## Search for a target electron affinity among films with (11-20) faces

Out of 9 films with (11-20) faces, I wanted one whose electron affinity came to 4.2 eV within 0.1 eV. I ran PBE calculations in Quantum ESPRESSO, one candidate after another. The band gap of each candidate was already known from earlier calculations:

| candidate | crystal structure | film | band gap (eV) |
|---|---|---|---|
| MgSiO3(11-20) | R3c | 9.8 Å | 3.454 |
| GaAlSb2(11-20) | P3m1 | 4.4 Å | 1.436 |
| CuAgBr2(11-20) | P3m1 | 4.2 Å | 1.429 |
| Ga2AsP(11-20) | P3m1 | 7.9 Å | 1.557 |
| BP(11-20) | wurtzite | 4.8 Å | 0.215 |
| Al2O3(11-20) | R3m | 10.6 Å | 3.291 |
| Ga2In3As4P(11-20) | R3m | 8.4 Å | 0.967 |
| Ca2Zn2SeS3(11-20) | P3m1 | 6.3 Å | 2.393 |
| AlGa4As5(11-20) | R3m | 8.1 Å | 1.082 |

For films with (11-20) faces, a larger band gap had mostly gone with a smaller electron affinity in earlier results. I chose candidates with that in mind.

My first pick was GaAlSb2(11-20), with a result of 3.8 eV. That was too low, so I took a crystal with a smaller band gap next: Ga2In3As4P(11-20), with a band gap of 0.967 eV. It gave 4.0 eV. A linear estimate from the previous two results put the target at a band gap near 0.498 eV. Next was BP(11-20), whose band gap of 0.215 eV was the closest left, and it came out at 5.5 eV. No untried candidate had a band gap between 0.215 eV and 0.967 eV, which is where the results and the search rule placed the crystal we were after. I closed the search at that point. The closest value came from Ga2In3As4P(11-20), at 4.0 eV.